**Selecting from crystals of space group C2/c by Debye temperature**

Which of 12 crystals of space group C2/c has a Debye temperature of 136.18 K, within 10.00 K? We calculated the Debye temperature with MACE-MPA-0 in MACE 0.3.16, one candidate at a time. For each candidate, the table gives the known mean atomic mass.

```
candidate	mean atomic mass (u)
ScGaO3	32.54
LaScO3	46.37
LiZn2O3	30.95
Au2GeO2	99.71
MgTiO3	24.03
Ga2GeO5	36.51
BaNaCuO2	51.17
In2CuSn2	106.12
AlCo2Cu	52.10
Zn3Sb2O8	43.67
TaNbH2O6	37.19
ZrTi2N3	38.16
```

Earlier results for crystals of space group C2/c show that those with a higher mean atomic mass mostly have a lower Debye temperature. We used this to guide the choice.

LaScO3 was calculated first. It gives 497.87 K.

The value is too high. The next candidate, In2CuSn2, has a higher mean atomic mass of 106.12 u and gives 140.47 K.

The result lies within the tolerance. This crystal is the one sought for a target of 136.18 K, found after two runs.